## Ti2TaPd3Ge3 (Amm2): finding the share of Ge replaced by Si that gives a chosen lattice parameter c

I looked for the share of Ge replaced by Si at which Ti2TaPd3Ge3 (Amm2) has a lattice parameter c of 6.40 Å, allowing 0.01 Å either way, and used PBEsol in VASP 6.6.1 for every run. Runs can be done at 0, 33.3, 66.7 and 100 % and at no other setting.

At 0 %, the first run gave 6.55 Å. Starting from the extreme setting gave a result above the target, so there was only one direction left to go. I moved to 33.3 %, and the result was 6.50 Å.

A straight line through the last two runs reaches the target at about 100 %. The nearest setting available is 100 %, and it gave 6.40 Å. Since this lies within the tolerance, no further runs were needed. The search took three runs in total.